Tuning the transverse strain of HfTa3 (Cmmm) by strain along [001] under uniaxial stress

I look for the strain along [001] under uniaxial stress that gives HfTa3 (Cmmm) a transverse strain of 1.178 %, within 0.100 %. Method: PBEsol, run in VASP 6.6.1. The available settings are -3, -1.5, +1.5 and +3 %, and nothing in between.

At +3 % the result is −0.952 %. I need to correct a value that is too low. Given that a crystal that is stretched in one direction usually shrinks across it, the setting to try is +1.5 %. It yields −0.487 %. Drawing a straight line through the last two results, I expect the target at about −3.9 %. At −3 %, the nearest setting, the result is 1.136 %. This is close enough to 1.178 %. The search ends after three runs.